# Tuning the density of TiN (rock salt) by biaxial strain in the (001) plane

To find the biaxial strain in the (001) plane that brings the density of TiN (rock salt) to 5.400 g/cm³ (within 0.020 g/cm³), a series of GFN1-xTB calculations was run in tblite 0.8.0. Only the following settings can be checked: -3, -1.5, 0, +1.5 and +3 %.

Starting at 0 % yields 5.592 g/cm³. So far the value is too high, and stretching a crystal usually lowers its density. On that basis +1.5 % is next. Outcome: 5.500 g/cm³. Drawing a straight line through the last two results puts the target near +3.1 %. At +3 %, the nearest setting available, the result is 5.410 g/cm³. That is within tolerance of the target, so the search stops here.